The task is to bring the density of ScIn7N8 (C2/m) to 7.80 g/cm³, within 0.01 g/cm³, by changing the strain along [001] under uniaxial stress. Each run is a PBE calculation in VASP. We can only run the calculation at -3, -2, -1 and 0 %. No other settings are available.

Our first calculation is at -3 %. It yields 7.87 g/cm³.

From physics we know that stretching a crystal usually lowers its density. The current value is too high, so we move to -2 %. The result is 7.83 g/cm³.

The linear estimate from the last two runs is about -1.2 %. The closest setting we can use is -1 %. There the result is 7.79 g/cm³.

This is close enough to 7.80 g/cm³. The search ends after three runs.